## Searching crystals of space group Cmcm for a target maximum zone-centre phonon frequency without LO shift

Among 14 crystals of space group Cmcm, we seek one with a maximum zone-centre phonon frequency without LO shift of 961.5 cm⁻¹, allowing a deviation of 20.0 cm⁻¹. Each candidate is calculated separately with SevenNet-0, using SevenNet 0.13.0. For every candidate, the mean atomic mass is known in advance and is listed in the following table.

```json
[
  {"candidate": "Ti2AlO5", "mean atomic mass (u)": 25.3},
  {"candidate": "Al3NiCuIr", "mean atomic mass (u)": 65.9},
  {"candidate": "Hf3Pd2Si3", "mean atomic mass (u)": 104.1},
  {"candidate": "TaCrO4", "mean atomic mass (u)": 49.5},
  {"candidate": "BaSO4", "mean atomic mass (u)": 38.9},
  {"candidate": "MgGe2O5", "mean atomic mass (u)": 31.2},
  {"candidate": "MgZr2O5", "mean atomic mass (u)": 35.8},
  {"candidate": "TiCrB3", "mean atomic mass (u)": 26.5},
  {"candidate": "CaRuO3", "mean atomic mass (u)": 37.8},
  {"candidate": "AsPO4", "mean atomic mass (u)": 28.3},
  {"candidate": "NbPO4", "mean atomic mass (u)": 31.3},
  {"candidate": "NbCrO4", "mean atomic mass (u)": 34.8},
  {"candidate": "MnPO4", "mean atomic mass (u)": 25.0},
  {"candidate": "ScCN2F", "mean atomic mass (u)": 20.8}
]
```

Earlier results for crystals of space group Cmcm show that those with a higher mean atomic mass mostly have a lower maximum zone-centre phonon frequency without LO shift, and this guided the choice of candidates. The search starts with MgZr2O5, whose maximum zone-centre phonon frequency without LO shift comes out at 678.3 cm⁻¹. Being below the target, this calls for a lower mean atomic mass. The next candidate is therefore MnPO4, whose mean atomic mass of 25.0 u leads to 971.6 cm⁻¹. The calculation for MnPO4 gives 971.6 cm⁻¹, which meets the target, so the search ends here after two runs.